We look for the thickness of a film with (11-20) faces that brings the minimum direct gap of CdTe (wurtzite) to 1.55 eV, to within 0.02 eV, with PBE+D3(BJ) calculations run in GPAW. Geometries come from an earlier relaxation with PBEsol. Runs can be done only at 6.9, 9.2, 11.5 and 13.8 Å.

A first calculation at 13.8 Å yields 1.42 eV. Since the first run, at an extreme setting, came out too low, the search can only move in one direction. 11.5 Å is next and yields 1.54 eV. That meets the target 1.55 eV within the tolerance. Search complete after two runs.